I wanted to find which of 10 crystals of the CsCl type has a density of 7.85 g/cm³, within 0.30 g/cm³, calculating the density for one candidate at a time with PBE in VASP 6.6.1. The table below lists the mean atomic mass of each candidate, which was already known.

```
candidate	mean atomic mass (u)
TiFe	51.9
TiRu	74.5
TiAu	122.4
TiIn	81.3
YCu	76.2
ZnAu	131.2
AlAg	67.4
ZrIr	141.7
KNa	31.0
VMn	52.9
```

I guide the choice by a trend seen in earlier results for crystals of the CsCl type: those with a higher mean atomic mass mostly have a higher density.

My first calculation was for ZnAu. It gave 13.45 g/cm³. The result is above the target. Next came YCu, with a lower mean atomic mass of 76.2 u, which gave 5.99 g/cm³. By a linear estimate from the last two results, the target corresponds to a mean atomic mass near 89.9 u. The closest candidate left is TiIn, at 81.3 u. It gave 6.96 g/cm³. To bring the value up, I picked TiAu, with a higher mean atomic mass (122.4 u), and got 11.60 g/cm³. The search closes without a match. Judging by the guiding rule and what I have computed so far, the mean atomic mass of the wanted crystal should be between 81.3 u and 122.4 u. Among the candidates I have not yet tried, none lies in this window. The nearest value I obtained was TiIn's, at 6.96 g/cm³.